Using PBE in the unnamed code, we calculate the surface energy of 12 films that contain zinc one by one until we find a value within 0.04 J/m² of 0.45 J/m².

Previous calculations provide the mean nearest-neighbour distance for every candidate:

| candidate | crystal structure | film | mean nearest-neighbour distance (Å) |
|---|---|---|---|
| MgZnSeS(11-20) | P3m1 | 6.0 Å | 2.38 |
| ZnCd3Se2S2(010) | Cm | 10.4 Å | 2.47 |
| ZnCdSe2(11-20) | R3m | 4.2 Å | 2.45 |
| ZnCd2Se2S(100) | I-4m2 | 4.2 Å | 2.45 |
| MgZn2O3(010) | Imm2 | 19.6 Å | 1.97 |
| ZnSe(11-20) | wurtzite | 6.1 Å | 2.42 |
| ZnGeN2(11-20) | R3m | 4.8 Å | 1.84 |
| ZnPb(110) | CsCl type | 10.4 Å | 3.10 |
| Zn2CdO3(100) | Cmc2_1 | 10.2 Å | 1.98 |
| ZnSiO3(100) | C2/m | 14.9 Å | 1.80 |
| Na6ZnSn2(010) | C2/m | 5.5 Å | 2.88 |
| ZnCdO2(110) | P4/mmm | 4.6 Å | 2.16 |

For films that contain zinc, previous results indicate that the surface energy mostly falls as the mean nearest-neighbour distance rises: a larger mean nearest-neighbour distance tends to mean a lower surface energy. The choice of candidate follows this trend. We start with MgZnSeS(11-20). It gives 0.35 J/m². Since the value is too low, the next choice is ZnCdO2(110), whose mean nearest-neighbour distance of 2.16 Å is smaller. It yields 0.43 J/m². That result is within the tolerance, so this crystal is the one sought.